Finding a crystal with a target formation energy among crystals of 5 elements

Which of 9 crystals of 5 elements has a formation energy of −0.940 eV/atom, within 0.100 eV/atom? The formation energy is computed one candidate at a time with PBEsol in SIESTA 5.4.2.

For all candidates the mean atomic mass is known already:

| candidate | structure | mean atomic mass (u) |
|---|---|---|
| Ta2Nb2SbAs4P3 | Cm | 88.5 |
| ZrZnCu2Se3S | P1 | 69.1 |
| Sr4Ta2AlGaO12 | P4/m | 50.1 |
| CaCdAg4I2N2 | I4/mmm | 86.6 |
| Cd4Hg2Te4SeS | C2 | 122.7 |
| Mg2Ge2SbAs2P | C2 | 62.1 |
| BaSrTiNbO6 | Pmmm | 46.2 |
| Cd2Hg6Te6SeS | R3m | 144.1 |
| Ca6Ti2CoNiO12 | R32 | 29.4 |

The choice uses a trend from earlier results for crystals of 5 elements: where the mean atomic mass is higher, the formation energy is mostly higher too. Starting with CaCdAg4I2N2: −0.144 eV/atom. Too high. A lower mean atomic mass should help, so Mg2Ge2SbAs2P (62.1 u) comes next and yields −0.177 eV/atom. Since the value is too high, the next candidate is BaSrTiNbO6, whose mean atomic mass is lower (46.2 u). Result: −3.333 eV/atom. Linear estimate: the target sits at a mean atomic mass near 58.3 u. Of the remaining candidates, Sr4Ta2AlGaO12 (50.1 u) is closest, giving −3.123 eV/atom. Result: nothing found. To reach −0.940 eV/atom, the crystal would need a mean atomic mass in the range 50.1 u to 62.1 u, judging by the runs so far and the search rule. None of the candidates not yet tried lies there. The closest was Mg2Ge2SbAs2P, with −0.177 eV/atom.